# Maximum zone-centre phonon frequency without LO shift of RbZn4As3 (P4/mmm) as a function of biaxial strain in the (001) plane

Search for the biaxial strain in the (001) plane that brings the maximum zone-centre phonon frequency without LO shift of RbZn4As3 (P4/mmm) to 235.21 cm⁻¹, within 0.80 cm⁻¹. The values are calculated with r2SCAN in the unnamed code. The set of possible settings is fixed. It consists of -1.5, -0.75, 0, +0.75 and +1.5 %.

First run: 0 %, giving 232.23 cm⁻¹. Too low. A single run cannot tell which way to go. The next run is at +0.75 %: 228.91 cm⁻¹. By a linear estimate the target lies near −0.67 %. The nearest setting available is −0.75 %. Result: 235.61 cm⁻¹. The result is close enough to the target 235.21 cm⁻¹. No further run is needed.